**The pressure at which AlIn2AsP2 (P3m1) reaches a target lattice parameter a**

This section records a search for the pressure that brings the lattice parameter a of AlIn2AsP2 (P3m1) to 4.1131 Å, with a tolerance of 0.0020 Å. All runs use PBE+D4 in CP2K. Calculations are available only at the following settings: 0, 0.5, 1 and 2 GPa.

The first run, at 0 GPa, gives 4.1243 Å. Because pressure usually shortens the lattice parameters, a value that is too high points the search towards 0.5 GPa, where the result is 4.1143 Å. With 4.1143 Å at 0.5 GPa, the target is reached.